The question was at which pressure CaZn2Sb2 (P-3m1) would have a volume per atom of 24.0 Å³, to within 0.1 Å³. Calculations with PET-MAD-S 1.6 in UPET were used to answer it. The only settings at which runs could be carried out were 0, 1.5, 3 and 6 GPa.

The first setting tried was 0 GPa, and the result was 25.4 Å³.
At this point the value was too high. From physics, pressure lowers the volume per atom. Following this, 1.5 GPa was run next and gave 24.7 Å³.
From a straight line through the two most recent runs, the target lay at about 3.0 GPa. The next run was made at 3 GPa, the nearest available setting, and gave 24.0 Å³.
This result was close enough to the target of 24.0 Å³, and the search was stopped after three runs.